## Searching among rhenium-doped crystals for a crystal with a chosen substitution energy

Among 10 rhenium-doped crystals, the aim is to find a crystal with a substitution energy of 3.77 eV, within 0.10 eV. Each candidate is calculated in turn, using PBEsol in the unnamed plane-wave code.

Earlier calculations already provide the distance to the site's neighbours for every candidate, and these values are collected in the following table.

```
candidate  crystal structure                                                               defect  mean distance to neighbours (Å)
Co                       hcp                                           Re-doped, cell of 36 atoms                           2.4773
Mn2Al                 I4/mmm                                           Re-doped, cell of 27 atoms                           2.4748
GaP              zinc blende                                           Re-doped, cell of 32 atoms                           2.2763
Rb3Cr2Cl9           P6_3/mmc                                           Re-doped, cell of 28 atoms                           2.3710
NbN                NiAs type                                           Re-doped, cell of 36 atoms                           2.1364
Fe2MoB4                 Immm                                           Re-doped, cell of 35 atoms                           2.3675
SnS2                   Fd-3m                                           Re-doped, cell of 24 atoms                           2.3858
InAs             zinc blende                                           Re-doped, cell of 32 atoms                           2.3830
ZrHfWMo3                 R3m                                           Re-doped, cell of 24 atoms                           2.6531
Nb3W                    Pmmm  Re-doped, −0.8% biaxial strain in the (100) plane, cell of 32 atoms                           2.7611
```

For rhenium-doped crystals, a larger distance to the site's neighbours has mostly been found together with a lower substitution energy in earlier results. The search uses this to decide which candidate to calculate next.

For Re-doped Fe2MoB4, the first crystal calculated, the substitution energy is 1.19 eV. The result falls short of the target, so the search moves to Re-doped NbN, whose distance to the site's neighbours of 2.1364 Å is smaller. It gives 3.79 eV. Since the result lies within the tolerance around the target of 3.77 eV, this crystal is the one sought, and the search is complete.